What thickness of a film with (10-10) faces gives CdSe (wurtzite) the electron affinity we want?

We want the thickness of a film with (10-10) faces at which CdSe (wurtzite) has an electron affinity of 4.383 eV, to within 0.040 eV, and we find it with r2SCAN calculations in the unnamed plane-wave code. The possible settings are 3.8, 7.6, 11.4 and 15.2 Å. Runs at other values are not an option.

The first run, at 15.2 Å, gives 4.508 eV. The opening run sat at one end of the range of settings, and its value was too high. With only one direction left to explore, we move to 7.6 Å, which produces 4.220 eV.

The target sits between what 7.6 Å and 15.2 Å gave, so the next run goes in between, at 11.4 Å, and yields 4.389 eV. This meets the target of 4.383 eV within the tolerance, so no further runs are needed. In all, the search took three runs.

All of the runs mentioned so far are collected below, in the order they were done.

| thickness (Å) | electron affinity (eV) |
|---|---|
| 15.2 | 4.508 |
| 7.6 | 4.220 |
| 11.4 | 4.389 |